# Tuning the Fermi velocity of PdTe2 (CdI2 type) through the pressure

The task was to set the pressure so that PdTe2 (CdI2 type) had a Fermi velocity of 7.084 ×10⁵ m/s, within 0.040 ×10⁵ m/s. Calculations with revPBE in ABINIT 10.8.3 answered it. We did not relax the structures here. That had been done earlier with r2SCAN. Runs were possible only at 0, 2, 4, 6 and 8 GPa.

We started at 8 GPa. The result was 7.276 ×10⁵ m/s. The first run sat at the edge of the available settings, and its value came out too high. That left one side to search. 4 GPa came next and gave 6.897 ×10⁵ m/s. We drew a straight line through the last two results. It hit the target near 6.0 GPa. We ran the closest setting, 6 GPa, and got 7.095 ×10⁵ m/s. That met the tolerance. The search was over after three runs.